Data for MgAlGaO4 (R3m): band gap against pressure

Sought: the pressure that gives MgAlGaO4 (R3m) a band gap of 3.87 eV, within 0.02 eV. All runs were made with r2SCAN in VASP. No settings other than 0, 3, 6 and 9 GPa were considered in the calculations.

At 6 GPa, the first run yields 3.91 eV. This is too high, and the direction cannot be told from one run, so a second run is made at 9 GPa, giving 4.01 eV. The search is turned to the other side, to 3 GPa, because the last step went the wrong way. The result is 3.80 eV. No setting met the tolerance. The target 3.87 eV lies between the results for the neighbouring settings 3 GPa and 6 GPa, but neither result falls within the tolerance. The closest result, 3.91 eV, was obtained with 6 GPa. A linear interpolation between the two results reaches the target at about 4.9 GPa.